## Crystals that contain chromium screened by maximum atomic spin moment

Question: which of the 8 crystals that contain chromium has a maximum atomic spin moment of 2.025 μB, within 0.040 μB? The maximum atomic spin moment is calculated with PBE in GPAW, one candidate at a time. Values of volume per atom from earlier calculations are as follows.

| candidate | structure | volume per atom (Å³) |
|---|---|---|
| CrO2 | fluorite | 8.7 |
| TiCrN2 | P3m1 | 11.5 |
| CrWSiN | Pmm2 | 11.9 |
| CrGa4 | Immm | 18.7 |
| Cr2FeSe2S2 | C2/m | 17.4 |
| CrO2 | P4_2/mnm | 9.7 |
| TiCrCo4 | F-43m | 12.2 |
| LiCrSeS | R3m | 17.3 |

Trend for crystals that contain chromium from earlier results: larger volume per atom, mostly larger maximum atomic spin moment. The candidates are chosen accordingly.

First, CrGa4. Result: 2.901 μB.

Above the target, so the choice moves to a smaller volume per atom. TiCrCo4 (12.2 Å³) gives 2.451 μB.

Too high, so a crystal with a smaller volume per atom is next: CrO2 (P4_2/mnm), with volume per atom 9.7 Å³. It gives 2.029 μB.

This crystal is the one sought, and the search ends.